## BN (wurtzite): locating a target ionisation energy as a function of thickness of a film with (11-20) faces

A target ionisation energy of 6.27 eV for BN (wurtzite), within 0.03 eV, is approached by varying the thickness of a film with (11-20) faces, with each run computed using PBEsol in VASP 6.6.1. All calculations were carried out on structures previously relaxed with PBE. Only the settings 3.8, 6.4, 8.9 and 11.5 Å were accessible to the calculations.

A value of 6.75 eV results from the initial calculation at 11.5 Å. The value from the first run at an extreme setting was found to be too high, which left settings on one side only. 6.4 Å was taken next and gave 6.52 eV. The previous step brought the value closer to the target without reaching it. Continuing to 3.8 Å gives 6.25 eV. The target of 6.27 eV is thus met within the tolerance, and no further runs were required.